At which strain along [100] under uniaxial stress does the minimum direct gap of In6TeSe2S3 (Cm) reach 0.932 eV, within 0.010 eV? We answer this with calculations using r2SCAN+D3(BJ) in the unnamed code. The atomic positions and cells had already been relaxed with PBE+D3(BJ). The runs are limited to -3.6, -2.4, -1.2 and 0 %.

A first run at -3.6 % gives 0.989 eV.
The first run was made at an extreme setting. Its result was too high. That leaves only the settings on one side. The next choice is -1.2 %, which gives 0.861 eV.
The last two runs give a linear estimate of about -2.5 %. The nearest available setting is -2.4 %. There we get 0.928 eV.
This value is close enough to the target. No further runs are needed.

Every run from this section appears in the following table. The rows follow the order of the runs.

```json
[
  {"strain (%)": -3.6, "minimum direct gap (eV)": 0.989},
  {"strain (%)": -1.2, "minimum direct gap (eV)": 0.861},
  {"strain (%)": -2.4, "minimum direct gap (eV)": 0.928}
]
```